# Pressure required for a given mean nearest-neighbour distance of W3MoS8 (P-6m2)

For W3MoS8 (P-6m2), the pressure is varied until the mean nearest-neighbour distance equals 2.3930 Å within 0.0010 Å. Each run uses PBE+D3(BJ) in VASP 6.6.1. Runs are possible only at the following settings: 0, 2, 4 and 8 GPa.

Run 1 is made at 0 GPa. Result: 2.4052 Å. So far the result is too high. It is known that pressure usually brings the atoms closer together. The next setting is therefore 2 GPa, and it yields 2.3988 Å. By a linear estimate through the last two points, the target lies at about 3.8 GPa. The next run uses 4 GPa and yields 2.3930 Å. This meets the target of 2.3930 Å within the tolerance, and the search is complete after three runs.